The biaxial strain in the (0001) plane that gives Hf3SnO8 (P3m1) a chosen band gap

The target is a band gap of 3.956 eV for Hf3SnO8 (P3m1), within 0.009 eV. The setting to vary is biaxial strain in the (0001) plane. Each run uses LDA in SIESTA. The settings at which a calculation may be performed are restricted to 0, +0.5, +1 and +1.5 %.

The search begins at +1 %. There the value is 3.936 eV.

This is too low. One run does not show which way to go. So the second run is at +0.5 %. It gives 3.979 eV.

Here the search stops without success. The results for +0.5 % and +1 % lie on either side of 3.956 eV. No setting sits between these two. Neither result falls within the tolerance. Of the two, +1 % is closer, giving 3.936 eV. A linear estimate places the target near +0.77 %.